The question is at which strain along [010] under uniaxial stress the uniaxial stress of TiNiPt2Si4 (Pm) reaches -1.933 GPa, within 0.200 GPa. Calculations with PBE in VASP 6.6.1 answer it. Only the settings -2, -1, +1 and +2 % are available for runs.

A first run at -1 % gives -0.988 GPa.

The last result was too high. It follows from physics that more stretching needs more tensile stress. The search accordingly proceeds to -2 %. The run gives -1.861 GPa. This matches the target of -1.933 GPa closely enough. The search ends.